## Finding the biaxial strain in the (010) plane that gives Si3GeO8 (P2/m) a target band gap

Search over biaxial strain in the (010) plane for Si3GeO8 (P2/m), target band gap 3.922 eV within 0.030 eV, using PBE in GPAW 26.7.0. Relaxation of the structures was done earlier, with PBEsol. Settings other than -2, -1, 0, +1 and +2 % cannot be run.

At +1 % the result is 3.772 eV.

Below target, direction unknown. Second run at 0 %: 3.908 eV. This is within tolerance, and the search ends after two runs.